Required pressure for a target maximum atomic spin moment in ZnCrFeHg (P4mm)

We need the pressure that brings the maximum atomic spin moment of ZnCrFeHg (P4mm) to 2.91 μB, within 0.01 μB. Runs are made with PBEsol in VASP. The run grid is fixed at 0, 2, 4, 6 and 8 GPa. Points between these settings cannot be run.

Start at 0 GPa. Result: 3.04 μB. Too high on the first run, which used an end setting. The remaining settings all lie on one side. Next: 2 GPa. Result: 3.00 μB.

By a straight line through the last two results, the target lies at about 6.5 GPa. Closest setting: 6 GPa. It gives 2.90 μB. The target was 2.91 μB. This result is within the tolerance, so the search stops.